Calculations with PBE in VASP 6.6.1 were used to determine at which pressure the lattice parameter c of LaTiO3 (P-3m1) comes to 11.03 Å, within 0.03 Å. Runs are available at 0, 2.5, 5 and 10 GPa and at no other settings, which means the setting in question can only be one of these.

The search begins at 0 GPa, where the result is 11.31 Å.

It is known that pressure usually shortens the lattice parameters. With the current value too high, this pointed the search toward 5 GPa, and the run there gave 11.05 Å. This satisfies the tolerance, and the search is complete.